## A search over crystals of space group Imma that contain oxygen for a given density

Calculations with rigid-ion Morse in LAMMPS are used to identify which of 12 crystals of space group Imma that contain oxygen has a density of 3.813 g/cm³, to within 0.090 g/cm³. They are done one candidate at a time. The candidates and their known mean atomic mass are as follows.

```
candidate,mean atomic mass (u)
MgCoGeO4,31.41
ScAlMgO4,22.89
MgZnO2,30.42
CrFeCoO4,32.97
LiTiCrO4,24.40
Mg2SiO4,20.10
Mg3ZnO4,25.29
Mg2TiO4,22.92
BaSrO2,64.24
ZnCoSiO4,30.91
BaZrSn2O7,52.54
Mg2SnO4,33.05
```

For crystals of space group Imma that contain oxygen, earlier results indicate that a higher mean atomic mass mostly goes with a higher density, and the choice of candidates is guided by this. The calculation for Mg3ZnO4, the first candidate, yields 4.462 g/cm³. Since the value lies above the target, ScAlMgO4 follows, with its lower mean atomic mass of 22.89 u. It yields 3.528 g/cm³. The result falls short of the target. The next candidate therefore has a higher mean atomic mass: LiTiCrO4 (24.40 u), which gives 3.813 g/cm³. Since this is within the tolerance, this crystal is the one that was looked for.